Which of 12 crystals of space group P-4m2 has a formation energy of -1.72 eV/atom, within 0.05 eV/atom? The formation energy is calculated with r2SCAN+D3(BJ) in VASP 6.6.1, one candidate at a time. For every candidate, the mean atomic mass is known in advance, as listed here.

```
candidate   mean atomic mass (u)
In2SbAs                    106.6
Zn2SeO                      56.4
MgAu2F12                    43.1
Al3GaSb2P2                  57.0
Ga2SbAs                     84.0
CdCl2                       61.1
AlInP2                      50.9
Cd2SeO                      79.9
Al2SbAs                     62.7
ZnHgSe2                    106.0
InBP2                       46.9
MgZnCl4                     38.6
```

As a guide, earlier data on crystals of space group P-4m2 show that the formation energy is mostly higher for those whose mean atomic mass is higher. The calculation for Zn2SeO, chosen first, gives a formation energy of -1.12 eV/atom. The result is too high. The next candidate, MgZnCl4, has a lower mean atomic mass (38.6 u) and gives -1.73 eV/atom. The search ends here, since this crystal meets the target within the tolerance.